We have 12 crystals of space group R-3m that contain sulfur. We want one whose maximum zone-centre phonon frequency without LO shift is 394 cm⁻¹, give or take 10 cm⁻¹. The maximum zone-centre phonon frequency without LO shift comes from PBEsol calculations in the unnamed plane-wave code, one crystal after another. The table lists the bulk modulus for each candidate. These values come from earlier calculations.

| candidate | bulk modulus (GPa) |
|---|---|
| Sc2SeS | 98.2 |
| CsLaS2 | 40.3 |
| Sc2Ni3S2 | 108.3 |
| Pb8Te4SeS3 | 51.0 |
| Sc3S2 | 89.1 |
| Sn8Te4SeS3 | 53.4 |
| Hf2Ni3S2 | 157.3 |
| Ti2Ni3S2 | 149.2 |
| Y2Ni3S2 | 92.5 |
| Ta2CS | 226.4 |
| BaHgS2 | 27.5 |
| Ge8Te4SeS3 | 61.9 |

Earlier results for crystals of space group R-3m that contain sulfur give a useful rule. A higher bulk modulus mostly comes with a higher maximum zone-centre phonon frequency without LO shift. So the bulk modulus guides the choice.

We start with CsLaS2. The result is 238 cm⁻¹. Since the result is too low, we choose a crystal with a higher bulk modulus. This is Sc2SeS, at 98.2 GPa. Its result is 355 cm⁻¹. A straight line through the last two results puts the target at a bulk modulus of about 117.5 GPa. Of the remaining candidates, Sc2Ni3S2 comes nearest (108.3 GPa). It gives 404 cm⁻¹. This crystal meets the target of 394 cm⁻¹. The search ends after three runs.